The task is to find the pressure at which GaBN2 (P-62m) has a band gap of 2.51 eV, within 0.01 eV, using r2SCAN+rVV10 in VASP. The choice is limited to 0, 0.5, 1 and 2 GPa, since runs are possible only there.

The first result, at 0 GPa, is 2.75 eV.

At the first setting, which lies at one end of those available, the value is too high. It follows that the next candidate is 0.5 GPa. This run gives 2.70 eV.

The last two runs, joined by a straight line, point to about 2.40 GPa. At 2 GPa, the nearest available setting, the value is 2.51 eV.

This meets the target of 2.51 eV within the tolerance after three runs.